## The biaxial strain in the (001) plane at which ScTaO4 (P2_1/c) reaches a target minimum direct gap

Which biaxial strain in the (001) plane gives ScTaO4 (P2_1/c) a minimum direct gap of 3.690 eV, within 0.020 eV? We address this with PBE calculations in VASP. Calculations are available only at -3.6, -2.4, -1.2 and 0 %.

At -1.2 %, the first calculation yields 3.794 eV. The first value is too high. To learn which way to move, we run at 0 %. This gives 3.701 eV. With this result inside the tolerance, the search stops.